Calculations with revPBE in SIESTA were made, one candidate at a time, to find which of 11 crystals that contain niobium reached a density of states near the Fermi level of 1.4 states/eV per atom, within 0.1 states/eV per atom. The table below lists the mean nearest-neighbour distance of the candidates, as obtained in earlier calculations.

\begin{tabular}{lr}
\hline
candidate & mean nearest-neighbour distance (Å) \\
\hline
NbW (CsCl type) & 2.820 \\
NbWMo3 (Fmm2) & 2.748 \\
Nb2Cu (P4/mmm) & 2.621 \\
NbW3 (Cu3Au type) & 2.900 \\
TaNb (Cmmm) & 2.883 \\
TaNb2C3 (R32) & 2.277 \\
NbN (wurtzite) & 1.994 \\
NbVO4 (Cmmm) & 2.010 \\
ZrNbSi4 (Amm2) & 2.566 \\
NbMoO5 (I4mm) & 1.890 \\
TaNbN2 (Pmm2) & 2.235 \\
\hline
\end{tabular}

In selecting candidates, I relied on the trend found earlier for crystals that contain niobium: those with a larger mean nearest-neighbour distance mostly showed a higher density of states near the Fermi level. For the first candidate, ZrNbSi4, the calculation gave a density of states near the Fermi level of 0.5 states/eV per atom. Since the result was too low, the next candidate was chosen with a larger mean nearest-neighbour distance. This was NbW3 (2.900 Å), which gave 1.5 states/eV per atom. This crystal met the target within the tolerance, which concluded the search after two runs.